## Strain along [001] under uniaxial stress needed for a given uniaxial stress in RbKHgO2 (I4mm)

For RbKHgO2 (I4mm), the strain along [001] under uniaxial stress is sought at which the uniaxial stress comes to -1.602 GPa (within 0.100 GPa). The runs use PBE in VASP. The accessible settings are limited to -2.4, -1.2, +1.2 and +2.4 %.

The first run, at +2.4 %, gives 1.199 GPa. So far the value is too high, and more stretching needs more tensile stress. Hence the next run uses -1.2 %. Result: -0.764 GPa.

A straight line through the last two runs reaches the target at about -2.7 %. The nearest available setting is -2.4 %, which gives -1.625 GPa. This lies within the tolerance of the target, so no further run is needed. Total: three runs.